At which strain along [110] under uniaxial stress does the mean nearest-neighbour distance of TiAl (P4/mmm) reach 2.779 Å, within 0.001 Å? This was determined by LDA calculations in SIESTA. The setting may take the values 0, +0.75, +1.5 and +2.25 % and no others.

The value obtained at 0 %, the starting point, is 2.768 Å.

So far the value is too low. It is known that stretching a crystal usually moves its atoms apart. The search therefore continues with +1.5 %, and the result is 2.779 Å. The tolerance is satisfied with this run, which concludes the search after two runs.